The aim is an in-plane stress of 5.30 GPa for HfO2 (Pbca), within 0.60 GPa, and the setting to vary is the biaxial strain in the (001) plane. Each run is a CHGNet 0.3.0 calculation in the chgnet package. My calculations are limited to the following settings: -1.6, -0.8, +0.8 and +1.6 %.

The first run, at +0.8 %, gives 2.85 GPa. Since the value is too low and more stretching needs more tensile stress, I shift to +1.6 %. The result there is 5.49 GPa. That is within the tolerance, so I stop here.